Objective: one of 13 crystals that contain oxygen with a band gap of 1.2 eV, to within 0.2 eV. Method: PBE in Quantum ESPRESSO 7.5, one candidate per run.

The formation energy of the candidates, known from previous calculations, is listed below.

| candidate | structure | formation energy (eV/atom) |
|---|---|---|
| MnFeSO | Cm | -0.7801 |
| Mg2HgO3 | Cm | -1.7762 |
| LaYTa2O8 | P1 | -3.1188 |
| Mg3Zn2CdO6 | Cm | -1.9343 |
| Ca2Ni3O5 | Immm | -1.5245 |
| Sr2HfGeO6 | Fm-3m | -2.8048 |
| ScAlO3 | R32 | -3.1754 |
| TaNbO5 | Cmmm | -2.6466 |
| HfTi3O8 | I-42m | -3.0732 |
| ZnCd4O5 | I4/mmm | -1.0145 |
| Li2MnZnO4 | P-6m2 | -1.6423 |
| Sr2TaBiO6 | P4/mmm | -2.2915 |
| MoSO6 | P4/mmm | -0.8766 |

Candidates are ordered using a trend found earlier for crystals that contain oxygen, in which a higher formation energy mostly goes with a smaller band gap.

For MoSO6, the first candidate, the calculated band gap is 0.0 eV.

The last value lies below the target. Moving to a lower formation energy, Li2MnZnO4 (-1.6423 eV/atom) is calculated, and 0.0 eV is obtained.

The result is too low. Next is a crystal with a lower formation energy: Sr2TaBiO6, with -2.2915 eV/atom. It gives 0.0 eV.

The value falls short of the target. Sr2HfGeO6, whose formation energy is lower at -2.8048 eV/atom, is calculated next. It gives 4.2 eV.

A linear estimate in formation energy gives about -2.4382 eV/atom. The best match left is TaNbO5 (-2.6466 eV/atom), with 1.3 eV.

This crystal is therefore identified as the one sought, and no further candidates are examined.